**Determination of the share of Cl replaced by H yielding a specified volume per atom for LiCl (rock salt)**

A volume per atom of 13.09 Å³, within 0.40 Å³, was sought for LiCl (rock salt) by varying the share of Cl replaced by H. All runs were performed with PBEsol in VASP. Results can be obtained at 0, 25, 50, 75 and 100 %, and at no other settings.

The search was begun at 75 %, where 11.21 Å³ was obtained. As the value was too low and the direction of change was not yet known, a second run was made at 50 %. It gave 13.33 Å³. This lies within the tolerance, and the search was ended after two runs. Interpolation between the runs places exactly 13.09 Å³ at about 52.8 %.